Our task is to find the biaxial strain in the (0001) plane that brings the density of AlPO4 (P3_121) to 2.57 g/cm³, within 0.01 g/cm³. Each trial is a calculation with CHGNet 0.3.0+D3(BJ), run in the chgnet package. Runs can only be made at -1.6, -0.8, 0, +0.8 and +1.6 %.

Our first run is at +0.8 %. It yields 2.60 g/cm³.

Here the result is too high. Since stretching a crystal usually lowers its density, we can tell where to look rather than guess. The next run uses +1.6 %, and it yields 2.56 g/cm³. We are now within the tolerance, and the search is complete.